Searching crystals of three elements for a wanted maximum zone-centre phonon frequency without LO shift

Our question: which of 13 crystals of three elements has a maximum zone-centre phonon frequency without LO shift of 532.4 cm⁻¹, within 20.0 cm⁻¹? We calculate the maximum zone-centre phonon frequency without LO shift for one candidate at a time, with rev-vdW-DF2 in CP2K.

Earlier calculations give the bulk modulus of each candidate. They are listed below.

| candidate | bulk modulus (GPa) |
|---|---|
| BaLiSb (P-6m2) | 30 |
| Ga2Te2Se (R-3m) | 41 |
| ScInN2 (R-3m) | 185 |
| BiSbSe3 (R3m) | 37 |
| PtMoS4 (C2/m) | 54 |
| HfNbS4 (P2/m) | 47 |
| Ca3Te2Se (P-6m2) | 43 |
| HfTaSe4 (P-6m2) | 43 |
| CdBi4Te7 (P-3m1) | 34 |
| Al2TeSe (R3m) | 29 |
| Ba3Te2Se (P-6m2) | 33 |
| TaWTe4 (P-6m2) | 39 |
| SrZrO3 (cubic perovskite) | 159 |

In earlier results for crystals of three elements, bulk modulus and maximum zone-centre phonon frequency without LO shift mostly rise together. So we pick candidates by their bulk modulus.

We begin with TaWTe4. Its calculated maximum zone-centre phonon frequency without LO shift is 226.1 cm⁻¹.

With the result below the target, the search moved to SrZrO3, whose bulk modulus is higher at 159 GPa, and obtained 538.5 cm⁻¹.

So this is the crystal that matches the target of 532.4 cm⁻¹. The search ends.